### Screening crystals that contain niobium by Young's modulus

The task is to identify which of 13 crystals that contain niobium has a Young's modulus within 9.0 GPa of 345.5 GPa, calculating the Young's modulus with PET-MAD-S 1.6 in UPET for one candidate at a time.

Earlier calculations give the formation energy of each candidate, listed below.

```
candidate    structure  formation energy (eV/atom)
TaNbC2          P4/mmm                      -0.716
TaNbC2            Imma                      -0.719
TaNb4N5             Cm                      -1.369
YNbSi2          Pmn2_1                      -0.728
TaNbGeSe            P1                      -0.502
NbMoSiC            R3m                      -0.305
Nb4WSi5           R-3m                      -0.096
Ta3NbGe2Se2         C2                      -0.444
TaNbC2            P3m1                      -0.717
HfNb2WN4          Pmm2                      -1.180
Ta3Nb3CN2           P3                      -0.938
Zr3NbSi2Ge2         Pm                      -0.809
Ta5NbC6           Pmmm                      -0.729
```

Earlier results for crystals that contain niobium show that those with a higher formation energy mostly have a lower Young's modulus. This guides the choice of candidates.

1. We start with TaNbC2 (Imma): 334.5 GPa.
2. Below target, so the search moves to Ta5NbC6, with a lower formation energy (-0.729 eV/atom), and obtains 348.5 GPa.

With this result the crystal in question is found, after two runs.